## Looking for the strain along [001] under uniaxial stress that gives GaInAsP (Pmm2) the wanted phonon-limited hole mobility at 300 K across the stress

This search looks for the strain along [001] under uniaxial stress that brings the phonon-limited hole mobility at 300 K across the stress of GaInAsP (Pmm2) to 397.28 cm²/(V s) (tolerance 7.00 cm²/(V s)). Calculations use r2SCAN in VASP 6.6.1. The mobility also draws on other calculations: HSE06 bands from VASP, and GGA electron–phonon couplings from Quantum ESPRESSO. The available settings are limited to -3.6, -2.4, -1.2 and 0 %, and the answer must be sought among these.

At 0 % the first run comes out at 462.29 cm²/(V s). Since the first run already used an extreme setting and its value was too high, the search can only move one way. -1.2 % is next and gives 440.88 cm²/(V s). Going by a linear estimate, about -3.6 %. The nearest setting is -3.6 %, giving 316.35 cm²/(V s). The linear estimate says about -2.0 %. We ran the nearest available setting, -2.4 %, and got 401.25 cm²/(V s). This falls within the tolerance of the target, and the search ends after four runs.

To keep track, the runs just described are listed here in the order they were made.

| strain (%) | phonon-limited hole mobility at 300 K across the stress (cm²/(V s)) |
|---|---|
| 0 | 462.29 |
| -1.2 | 440.88 |
| -3.6 | 316.35 |
| -2.4 | 401.25 |